The task is to find, among 10 crystals of space group P3m1, one with a maximum zone-centre phonon frequency without LO shift of 1108.4 cm⁻¹, within 20.0 cm⁻¹. Candidates are calculated one by one with PET-OMAD-S in UPET 0.3.1.

The following table gives the mean atomic mass, known in advance, for all candidates:

```
candidate   mean atomic mass (u)
Al4In2Sb5N                  80.0
Al6PN5                      21.9
Ga3In2BN6                   44.5
Zn3Pb3TeS5                  92.1
CsAu3IN                    144.1
GePb5C4                    115.7
AlBSbP                      47.6
Al3Ga2BN6                   26.3
Si7Sn3C2                    48.1
WMoCO                       77.0
```

Earlier work on crystals of space group P3m1 links mean atomic mass to maximum zone-centre phonon frequency without LO shift. A higher mean atomic mass mostly comes with a lower maximum zone-centre phonon frequency without LO shift. The choice of candidates follows this.

First comes WMoCO. The calculated maximum zone-centre phonon frequency without LO shift is 797.2 cm⁻¹.

This is too low. The next candidate should have a lower mean atomic mass. Al3Ga2BN6, at 26.3 u, gives 1118.9 cm⁻¹.

The result matches the target within the tolerance. The search ends with this crystal after two runs.